Locating a desired net spin moment per atom among crystals that contain iron

To find which of 14 crystals that contain iron has a net spin moment per atom of 1.239 μB within 0.080 μB, I calculated the candidates one by one using VASP at the PBE level. The table below lists the volume per atom of each candidate, taken from earlier calculations.

| candidate | structure | volume per atom (Å³) |
|---|---|---|
| MnFe2Co3 | Cmmm | 11.6 |
| Fe2Ni6Pd3Pt | Pmm2 | 12.7 |
| Zr6Al16Fe7 | Fm-3m | 15.3 |
| ZnFe2Pd | Pmm2 | 15.5 |
| Fe3Ni5Pt2 | C2/m | 12.3 |
| La5Fe2Co17 | R-3m | 15.1 |
| Sr3Fe2O6 | I4/mmm | 13.9 |
| Fe2Ni | Cmmm | 11.5 |
| FeCo7 | Pmm2 | 10.9 |
| Fe2CoCu | Cmmm | 11.6 |
| Fe3CoNi5Pt3 | Pmm2 | 12.5 |
| Fe2Ni3Pt2 | I4/mmm | 12.7 |
| Zr3Fe2SiP2 | Cmcm | 15.1 |
| Fe2Pt3 | I4/mmm | 14.3 |

The choice was guided by earlier results for crystals that contain iron, in which a larger volume per atom mostly came with a smaller net spin moment per atom.

A first calculation for FeCo7 gave 1.696 μB. As the result was above the target, the next candidate needed a larger volume per atom. MnFe2Co3, with 11.6 Å³, gave 2.280 μB. With MnFe2Co3, the value moved away from the target instead of toward it, so the volume per atom cannot be the only factor. To bring the value down, I chose Sr3Fe2O6, whose volume per atom is larger at 13.9 Å³. Its result was 0.783 μB. This is too low, so I turned to a crystal with a smaller volume per atom: Fe2Ni6Pd3Pt, whose volume per atom is 12.7 Å³. It gave 0.933 μB. With the result too low, a smaller volume per atom was called for, and Fe3Ni5Pt2 (12.3 Å³) came next, giving 1.204 μB. With this result inside the tolerance, this crystal is the one sought, found after five runs.